Calculations with VASP at the r2SCAN+D4 level are applied to 9 crystals of space group Cm, one at a time, to find a crystal whose effective hole mass is 0.22 mₑ within 0.01 mₑ. The structures had been optimised beforehand with r2SCAN, a different method from that of the present calculations. For each of the candidates, the band gap has already been calculated in earlier work, and these values are collected in the table below.

```
candidate       band gap (eV)
Al2GaCd3As3Se3           1.31
Al3SbAs2                 1.33
Cd3HgS4                  1.06
GaIn4BAs3P3              0.56
ZnCd3S4                  1.73
Zn2Cd9HgS12              1.50
Zn5Te3Se2                1.59
MgCd2HgTe2S2             0.48
Cd5Te3Se2                0.96
```

For crystals of space group Cm, earlier results show that the band gap and the effective hole mass mostly rise together, with a larger band gap usually coinciding with a larger effective hole mass, and the search made use of this.

The first calculation, for Zn5Te3Se2, returns 0.25 mₑ. Too high a result leads next to Al3SbAs2, whose band gap of 1.33 eV is smaller, and the calculation gives 0.25 mₑ. Because the last value is too high, Al2GaCd3As3Se3 is chosen next for its smaller band gap of 1.31 eV, yielding 0.22 mₑ. This crystal is therefore the one that was sought, and the search ended there.